### Which of the hydrogen interstitials in crystals that contain carbon has the defect formation energy we want?

Here we have 11 hydrogen interstitials in crystals that contain carbon, and we look for one with a defect formation energy of −0.7 eV, within 0.1 eV. The defect formation energy is calculated for one candidate at a time with r2SCAN in the unnamed plane-wave code. The table below lists the maximum shift of a host atom for each candidate, taken from earlier calculations.

| candidate | crystal structure | defect | max. shift of a host atom (Å) |
|---|---|---|---|
| Hf2Ti4C3N3 | Cm | H interstitial, cell of 25 atoms | 0.099 |
| Ti6AlSiC4 | P-6m2 | H interstitial, cell of 49 atoms | 0.151 |
| TaMoC2 | P-6m2 | H interstitial, cell of 37 atoms | 0.055 |
| Nb2Cr2CN | P2_1/m | H interstitial, cell of 25 atoms | 0.083 |
| W5Mo2C7 | Cm | H interstitial, cell of 43 atoms | 0.067 |
| Si4GeC2 | R3m | H interstitial, cell of 43 atoms | 0.146 |
| ScAl3C3 | P6_3/mmc | H interstitial, cell of 57 atoms | 0.377 |
| Si4SnC5 | P3m1 | H interstitial, cell of 41 atoms | 0.256 |
| HfTaC2 | R-3m | H interstitial, cell of 29 atoms | 0.088 |
| Ti4TaC4 | I4/m | H interstitial, cell of 37 atoms | 0.062 |
| Si5GeC4 | Imm2 | H interstitial, cell of 31 atoms | 0.160 |

For hydrogen interstitials in crystals that contain carbon, a larger maximum shift of a host atom mostly goes with a higher defect formation energy, as earlier results show. That helps us decide which candidate to try.

We begin with the H interstitial in Si4GeC2, and the result is 0.5 eV.

Too high. So we look for a smaller maximum shift of a host atom and choose the H interstitial in Ti4TaC4, at 0.062 Å. Its result is −0.6 eV.

This crystal meets the target of −0.7 eV, so no more candidates need to be checked. In total the search took two runs.